The task is to find the share of W replaced by Mo at which W2TeSe3 (single layer) has an effective electron mass of 0.449 mₑ, to within 0.005 mₑ. Calculations with PBE, run in GPAW 26.7.0 with local orbitals, are used for this. All calculations used structures previously relaxed with r2SCAN. Only the settings 0, 25, 50, 75 and 100 % can be computed.

At 25 %, the starting point, the result is 0.435 mₑ. The target is higher than this. A second run, at 0 %, is needed to see in which direction to proceed, and it gives 0.380 mₑ. That step increased the distance to the target. A run on the opposite side, at 50 %, gives 0.458 mₑ. Neither 25 % nor 50 % gives a result within the tolerance, although these neighbouring settings bracket the target of 0.449 mₑ. Of the two, 50 % is closer, with 0.458 mₑ. Interpolating linearly between them gives about 40 % for the target.

The table that follows summarizes every run above, ordered as performed.

| share replaced (%) | electron mass (mₑ) |
|---|---|
| 25 | 0.435 |
| 0 | 0.380 |
| 50 | 0.458 |